r2SCAN calculations in the unnamed code, done one candidate at a time, are used to find which of 12 cadmium-doped crystals has a change in volume per atom within 0.090 % of 0.949 %.

Earlier calculations provide the distance to the site's neighbours of all candidates, listed here.

```
candidate    crystal structure                      defect  mean distance to neighbours (Å)
Al3GaO6                     Cm  Cd-doped, cell of 40 atoms                            2.060
Ti3In                 P6_3/mmc  Cd-doped, cell of 24 atoms                            2.943
CuAgHgGeTe4                I-4  Cd-doped, cell of 40 atoms                            2.860
MgIn7                    Fm-3m  Cd-doped, cell of 32 atoms                            3.318
AlGa2In2Sb5                R3m  Cd-doped, cell of 40 atoms                            2.783
NbN                    WC type  Cd-doped, cell of 36 atoms                            2.376
CuInS2                   P-4m2  Cd-doped, cell of 32 atoms                            2.524
NiSi2                 fluorite  Cd-doped, cell of 48 atoms                            2.513
ScGaO3                      Cm  Cd-doped, cell of 30 atoms                            2.307
AlGa5P6                   P3m1  Cd-doped, cell of 48 atoms                            2.502
Ga6Sb2AsP3                  C2  Cd-doped, cell of 36 atoms                            2.622
AlGa2InAs4               P-4m2  Cd-doped, cell of 32 atoms                            2.614
```

Earlier results for cadmium-doped crystals show that those with a larger distance to the site's neighbours mostly have a smaller change in volume per atom, and we use this to guide the choice.

First, Cd-doped MgIn7 is calculated, with a result of 0.438 %.

This is too low, so we move to a crystal with a smaller distance to the site's neighbours: Cd-doped CuAgHgGeTe4, with 2.860 Å. It gives -0.002 %.

Contrary to the rule of thumb, Cd-doped CuAgHgGeTe4 takes us away from the target. More than the distance to the site's neighbours is at play, so the search continues. Because the last result is too low, the next choice is Cd-doped CuInS2, a crystal with a smaller distance to the site's neighbours (2.524 Å). It gives -0.033 %.

The result for Cd-doped CuInS2 moved away from the target, against the rule of thumb, so the distance to the site's neighbours is not the only factor. We continue the search. Since the result is below the target, the next candidate should have a smaller distance to the site's neighbours. We choose Cd-doped Al3GaO6 (2.060 Å), which gives 2.917 %.

From a straight line through the two most recent results, the target corresponds to a distance to the site's neighbours of about 2.370 Å. The closest remaining crystal is Cd-doped NbN (2.376 Å), with a result of 0.902 %.

This crystal therefore meets the target of 0.949 %, and the search is complete.